I look among 12 crystals that contain niobium for one with a density of 5.63 g/cm³, within 0.20 g/cm³. Each candidate is calculated separately with PW91 in VASP. The mean atomic mass is known for all candidates. The table below shows it.

```
candidate            mean atomic mass (u)
Ta2NbN3 (P-6)                          83
Nb3W (P4/mmm)                         116
Nb6AlIn (Pm-3)                         87
Ti3Nb3Al2C4 (P-3m1)                    44
NbAlCo2 (P4/mmm)                       59
NbP (rock salt)                        62
LiNbF6 (R-3)                           27
MgNb2 (P6_3/mmc)                       70
Nb3Ir (Pm-3n)                         118
NbN (WC type)                          53
NbBi (I4_1md)                         151
Nb2VSi5Ge (I4mm)                       50
```

I choose the candidates using a trend from earlier results: among crystals that contain niobium, the density is mostly higher where the mean atomic mass is higher.

I start with Nb3W. The calculation gives 10.87 g/cm³.

The result is above the target. I therefore choose Nb2VSi5Ge, with a lower mean atomic mass of 50 u, and get 5.69 g/cm³.

That fits 5.63 g/cm³ within the tolerance, and the search ends after two runs.